### Finding the strain along [100] under uniaxial stress that gives SiGeN2O (Cc) a target band gap

Here we search for the strain along [100] under uniaxial stress that brings the band gap of SiGeN2O (Cc) to 3.729 eV within 0.020 eV, using PBE in VASP. Our choice is restricted to -2, -1, 0, +1 and +2 %, because these are the only settings at which a run can be done.

We start at −2 % and obtain 3.812 eV. The first run used a setting at one end of the range, and its value came out too high. That leaves only settings on one side, so the next run uses 0 %, which gives 3.658 eV. Fitting a straight line through the last two results gives about −0.9 %. The next run is at −1 %, as close as we can get, and it gives 3.741 eV. This matches the target of 3.729 eV within the tolerance, so the search stops after three runs.